Among 13 crystals that contain nitrogen, the one with a band gap of 6.18 eV, within 0.20 eV, was sought by calculating one candidate after another with HSE06 in Quantum ESPRESSO 7.5. The crystal structures used here had been relaxed beforehand with PBEsol. Each candidate's mean atomic mass, available before the search, appears in the table below.

| candidate | mean atomic mass (u) |
|---|---|
| Ba2HN (P-3m1) | 72.42 |
| AgCNO (R3m) | 37.47 |
| Li4SiPCN3 (Amm2) | 14.09 |
| YN (rock salt) | 51.46 |
| LiNO3 (R-3c) | 13.79 |
| Sc2AlB3N6 (P31m) | 19.45 |
| LiCNO (R3m) | 12.24 |
| Zr2SN2 (P6_3/mmc) | 48.50 |
| LuN (rock salt) | 94.49 |
| Hf2SN2 (P6_3/mmc) | 83.41 |
| NaNO3 (R-3c) | 17.00 |
| Al2PN (R3m) | 24.74 |
| BaSr5H3N3 (P31m) | 51.71 |

For crystals that contain nitrogen, previous results indicate that the band gap is mostly smaller when the mean atomic mass is higher, and the search made use of this.

The first candidate is BaSr5H3N3, whose band gap comes out as 2.69 eV. Since the result lies below the target, the next candidate has a lower mean atomic mass. It is LiCNO, at 12.24 u, and it gives 6.20 eV. This is the crystal the search was looking for, so no further candidates were examined.